Here the target is a volume per atom of 22.78 Å³ for Ge (diamond), within 0.02 Å³, and the quantity we vary is the biaxial strain in the (001) plane. Calculations are done with Tersoff in LAMMPS 22 Jul 2025. Keep in mind that calculations are available only at 0, +0.5, +1 and +1.5 %, so the answer has to be one of these settings.

At 0 %, the first calculation yields 22.63 Å³.

So far the result is too low. Recall that stretching a crystal usually gives it more volume. Following that, we try +0.5 % next and obtain 22.78 Å³.

The result lies within the tolerance, and we are done.